**Biaxial strain in the (001) plane as a control on the in-plane stress of GaP (zinc blende)**

The task was to find the biaxial strain in the (001) plane that brought the in-plane stress of GaP (zinc blende) to 1.22 GPa, within 0.20 GPa. Calculations were done with rSCAN in GPAW. Only the settings -1.5, -0.75, +0.75 and +1.5 % were accessible to the calculations.

A first run at -0.75 % gave -1.16 GPa. So far the value had been too low. As more stretching needs more tensile stress, the search continued at +1.5 %, where the result was 2.15 GPa. Following a straight line through the previous two runs to about +0.87 %, we ran at the nearest setting, +0.75 %, and obtained 1.10 GPa. This was within the tolerance, and the search ended after three runs.